## Picking one of the crystals that contain carbon by its Debye temperature

We look for a Debye temperature of 671.28 K, within 20.00 K, among 12 crystals that contain carbon. The Debye temperature is calculated with SevenNet-l3i5 in SevenNet 0.13.0, one candidate at a time.

Here is the mean atomic mass of each candidate. These values are already known.

```
candidate  structure  mean atomic mass (u)
Al4CSN2        I-42m                    23
TaNb2CN2       P-6m2                    68
ZrNbCN          P3m1                    53
SiSnC2        P6_3mc                    43
Hf2Ti6C5        R-3m                    54
Si7GeC8          R3m                    23
GeC3O8            C2                    20
InC        rock salt                    63
Si4PbC5          I-4                    38
Ta4CN3         Pm-3m                    97
Al2Mo4CN       P-3m1                    58
VC         rock salt                    31
```

Earlier results give us a rule of thumb for crystals that contain carbon. When the mean atomic mass is higher, the Debye temperature is mostly lower. This guides which candidate we try. First candidate: SiSnC2. Its Debye temperature is 575.23 K. Too low. The next candidate should have a lower mean atomic mass. We choose VC, whose mean atomic mass is 31 u, and get 814.54 K. The linear estimate from the last two results is a mean atomic mass of about 38 u. Si4PbC5, at 38 u, is the nearest one left. Its result is 660.88 K. That is close enough to 671.28 K. This crystal is the one we wanted.